## Searching crystals that contain zirconium for a target volume per atom

Among 12 crystals that contain zirconium, one with a volume per atom of 10.8 Å³ is sought, within 0.5 Å³. The candidates are calculated one by one with PET-MAD-S 1.6 in UPET 0.3.1. For every candidate, the mean atomic mass is already available. The list follows.

| candidate | structure | mean atomic mass (u) |
|---|---|---|
| Zr3HfN4 | C2/m | 64 |
| Zr3In2Pb3N2 | P-4m2 | 115 |
| ZrHfSi4 | Pmma | 64 |
| ZrSi3O8 | Cmmm | 25 |
| ZrNbO4 | P-4m2 | 41 |
| ZrHfN2 | R-3m | 74 |
| Zr5SiN8 | R-3m | 43 |
| Zr3TaSi3Ge | Pm | 76 |
| ZrTiSi2 | Pmn2_1 | 49 |
| ZrHg3 | Cu3Au type | 173 |
| Ba2ZrS4 | I4/mmm | 71 |
| CaZrSi2Sb2 | Imm2 | 72 |

For crystals that contain zirconium, earlier data link mean atomic mass and volume per atom. A higher mean atomic mass mostly comes with a larger volume per atom. The search follows this link. For Zr3TaSi3Ge, the first candidate, the volume per atom is 17.2 Å³. The result is above the target. The next candidate should have a lower mean atomic mass. That is ZrNbO4, at 41 u, which gives 10.9 Å³. The search is complete after two runs. This crystal meets the target.